There are 16 crystals that contain indium to choose from. We look for one with a minimum direct gap of 2.05 eV, within 0.10 eV. The minimum direct gap is calculated with PBEsol in Quantum ESPRESSO, one candidate at a time. The atomic positions and cells had already been relaxed with PBE. The following table gives the known mean atomic mass of every candidate.

```
candidate,structure,mean atomic mass (u)
YSc8InN10,P-1,35.2
Ba2TaInO6,P4/mmm,66.6
YIn2N3,Immm,60.1
AlInO3,R3m,38.0
AlGaIn2O6,P-6m2,42.2
Al4GaInN6,Cm,31.4
ScInF6,P-3m1,34.2
InAlN2,R3m,42.5
GaIn3O6,R3,51.0
ScInN2,R3m,46.9
AlGaInAs3,Cm,72.7
YScAlInO6,R3,37.2
VInO4,Cmmm,38.3
Ca3In2N4,C2/c,45.1
ScGaInN3,P-3m1,45.3
AlInO3,R3c,38.0
```

Earlier results for crystals that contain indium show a trend. Those with a higher mean atomic mass mostly have a smaller minimum direct gap. We use this to choose the next candidate. We start with AlGaIn2O6. The result is 1.86 eV. This is too low. So we pick a crystal with a lower mean atomic mass: VInO4, with 38.3 u. It gives 0.55 eV. With VInO4, the result moved in the wrong direction. The rule of thumb failed here. Other factors besides the mean atomic mass must matter. The search goes on. We are below the target. Next is Al4GaInN6, with a lower mean atomic mass of 31.4 u. Its result is 2.06 eV. This crystal meets the tolerance. The search ends after three runs.